This section describes a search for the thickness of a film with (100) faces that brings the band gap of CaH2 (Pnma) to 3.203 eV, within a tolerance of 0.004 eV. All runs used PBE+D3 in CP2K 2026.2. All structures were taken from an earlier relaxation with PBE. Runs could be performed only at 5.9, 8.9, 11.8 and 14.8 Å.

A first run at 8.9 Å gives 3.244 eV. The value is above the target. Since one run alone cannot tell us which way to go, we tried 14.8 Å next and obtained 3.206 eV. With this, the target of 3.203 eV is met within the tolerance, and the search is finished after two runs.